Looking through crystals that contain magnesium for a set value of band gap

Runs with PBEsol in GPAW are made on 10 crystals that contain magnesium, one candidate at a time, to find one with a band gap of 1.23 eV to within 0.10 eV.

The mean atomic mass of every candidate is already known and is listed below.

```
candidate            mean atomic mass (u)
Mg2Cu3Si (P6_3/mmc)                  44.6
MgZnSnSe4 (I-4)                      74.9
MgZn3Si2Sn2O12 (R3)                  35.3
Mg3BiH3 (Pm-3m)                      40.7
Mg3BiAs (C2/m)                       71.4
MgBi (WC type)                      116.6
RbKMg2F6 (Fm-3m)                     28.7
Mg3ZnGe2O8 (R-3m)                    29.4
Sr2MgOsO6 (Fm-3m)                    48.6
Mg5CdTe5Se (Cm)                      79.2
```

As a guide: in earlier results for crystals that contain magnesium, a higher mean atomic mass usually came with a smaller band gap.

1. A first run on MgBi returns a band gap of 0.00 eV.
2. Below target, hence a candidate with a lower mean atomic mass: MgZnSnSe4, with 74.9 u, giving 1.19 eV.

That matches the target of 1.23 eV. Search closed after two runs.